Problem: which of 13 crystals that contain cadmium has a band gap of 0.7 eV, within 0.1 eV? We calculate the band gap one candidate at a time, with HSE06 in VASP. The crystal structures were relaxed beforehand with r2SCAN.

For all candidates, the mean atomic mass is known in advance. The values are as follows.

```json
[
  {"candidate": "AlGa3Cd2Se8", "structure": "C2", "mean atomic mass (u)": 78.1},
  {"candidate": "MgZnCdO3", "structure": "P2_1/m", "mean atomic mass (u)": 41.7},
  {"candidate": "CdAg2SiTe4", "structure": "Ama2", "mean atomic mass (u)": 108.3},
  {"candidate": "CaMg2ZnCd2O6", "structure": "Cm", "mean atomic mass (u)": 39.6},
  {"candidate": "Sr3Cd2O5", "structure": "Immm", "mean atomic mass (u)": 56.8},
  {"candidate": "Cd4P6ICl", "structure": "C2", "mean atomic mass (u)": 66.5},
  {"candidate": "Zn2CdSeS2", "structure": "Cmc2_1", "mean atomic mass (u)": 64.4},
  {"candidate": "CdPbAsP", "structure": "P-4", "mean atomic mass (u)": 106.4},
  {"candidate": "CdCu2GeTe4", "structure": "I-42m", "mean atomic mass (u)": 102.8},
  {"candidate": "ZnCd5Te4Se2", "structure": "P3m1", "mean atomic mass (u)": 108.0},
  {"candidate": "Cd2Sn2AsP3", "structure": "C2", "mean atomic mass (u)": 78.8},
  {"candidate": "Cd2Ge2AsP3", "structure": "C2", "mean atomic mass (u)": 67.2},
  {"candidate": "ZnCd6HgSe8", "structure": "P1", "mean atomic mass (u)": 98.3}
]
```

For crystals that contain cadmium, earlier results link the mean atomic mass to the band gap. A higher mean atomic mass mostly comes with a smaller band gap. The search follows this trend. First we take ZnCd6HgSe8. Its band gap is 1.4 eV. This is too high. So we choose a crystal with a higher mean atomic mass: CdAg2SiTe4, with 108.3 u. It gives 0.0 eV. We draw a straight line through the last two results. It reaches the target near a mean atomic mass of 103.3 u. The closest candidate left is CdCu2GeTe4 (102.8 u), which gives 0.7 eV. That is close enough to 0.7 eV. This crystal is our answer.